Using PET-OMat-S in UPET, we vary the biaxial strain in the (001) plane for Mn2CoNi (Pmmm) until its density comes to 9.05 g/cm³, within 0.01 g/cm³. We can run the calculations at -1.5, -1, -0.5 and 0 %, and at no other settings.

Starting at 0 %, we get 8.89 g/cm³. The current result is too low. We know that stretching a crystal usually lowers its density, so we move to -0.5 %, and the value there is 8.96 g/cm³. A linear estimate from the last two runs puts the target near -1.14 %. We run at -1 %, the closest setting available, and get 9.01 g/cm³. From the last two runs, a linear estimate places the target at about -1.40 %. At -1.5 %, the nearest available setting, we obtain 9.06 g/cm³. That is close enough to the target of 9.05 g/cm³, and the search stops.

The following table gives each of these runs in turn, from first to last.

| strain (%) | density (g/cm³) |
|---|---|
| 0 | 8.89 |
| -0.5 | 8.96 |
| -1 | 9.01 |
| -1.5 | 9.06 |